# Target band gap among crystals that contain indium

Which of 13 crystals that contain indium has a band gap of 0.926 eV, to within 0.040 eV? Calculations with r2SCAN in VASP 6.6.1, one candidate at a time, answer this. Before these calculations, all structures had been relaxed using PBE.

Below, each candidate is listed with its known mean atomic mass.

| candidate | mean atomic mass (u) |
|---|---|
| In6AsP5 (Cm) | 76.6 |
| Ga2In2SbAs3 (R3m) | 89.5 |
| Al4In4Sb4AsP3 (R3m) | 76.4 |
| LaInPdO4 (I4mm) | 60.6 |
| AlInB2N4 (P3m1) | 27.4 |
| Al2Ga3In3N8 (P3m1) | 45.0 |
| In3Cu2Ag2Sn (Pmm2) | 100.8 |
| BaInNi2Ge (I4mm) | 88.4 |
| Sc8AlInN10 (P-1) | 32.1 |
| RbInSiO4 (P6_3) | 41.8 |
| GaInAsN (R3m) | 68.4 |
| Al2GaIn2Sb5 (Cm) | 96.2 |
| InAuTeSe (R3m) | 129.6 |

The choice is guided by earlier results for crystals that contain indium, in which candidates with a higher mean atomic mass mostly have a smaller band gap.

1. A first calculation, for Al2GaIn2Sb5, yields a band gap of 0.538 eV.
2. Since the value is too low, a crystal with a lower mean atomic mass comes next. That is BaInNi2Ge, at 88.4 u, and it yields 0.000 eV.
3. With BaInNi2Ge, the result moves further from the target rather than closer, so the mean atomic mass alone cannot guide the search. We keep going. Since the value is too low, a crystal with a lower mean atomic mass comes next. That is LaInPdO4, at 60.6 u, and it yields 0.000 eV.
4. This is below the target, so we move to a crystal with a lower mean atomic mass, namely Sc8AlInN10 (32.1 u), which gives 0.897 eV.

This is the crystal in question, found after four runs.